Finding a target ionisation energy among films that contain selenium

This section looks for an ionisation energy of 6.0 eV, within 0.1 eV, among 16 films that contain selenium. We compute the ionisation energy of each candidate separately, with r2SCAN in the unnamed plane-wave code. The geometries come from an earlier relaxation with PBE. The table below gives the band gap of every candidate. These values come from earlier calculations.

```
candidate,crystal structure,film,band gap (eV)
Pb4TeSeS2(11-20),R3m,8.8 Å,1.54
Pb4SeS3(11-20),R-3m,10.7 Å,0.43
Nb2Se3(010),P2_1/m,3.4 Å,0.17
PdSeS(100),Pca2_1,8.8 Å,0.79
Sn4PbTe4Se(110),I4mm,9.6 Å,0.65
ZnCd3Se2S2(010),Cm,10.4 Å,1.87
CdHg4TeSe4(010),Imm2,9.0 Å,0.79
Mg2Zn3SnSe3S3(10-10),P31m,12.1 Å,1.86
KSbSe2(001),P2/c,12.5 Å,1.40
PtTeSe(11-20),P3m1,3.9 Å,0.66
GeSn2Te2Se(11-20),P3m1,8.7 Å,0.90
Cu2GeSe3(100),Imm2,4.0 Å,0.76
Sc2GeTe3Se(100),Imm2,14.5 Å,0.67
ZnCdSe2(11-20),R3m,8.4 Å,1.97
Pb6Te2SeS3(100),C2/m,6.6 Å,0.24
K6Au6Ge3Te4Se8(010),–,"10 Å, Te at the surface",1.56
```

Earlier work on films that contain selenium shows a trend. A larger band gap mostly comes with a higher ionisation energy. The next candidate is chosen with this in mind. First comes Cu2GeSe3(100). Its result is 4.9 eV. Since the result is too low, ZnCdSe2(11-20) comes next. Its band gap of 1.97 eV is larger. The calculation gives 6.0 eV. This crystal meets the target of 6.0 eV. No more candidates need testing.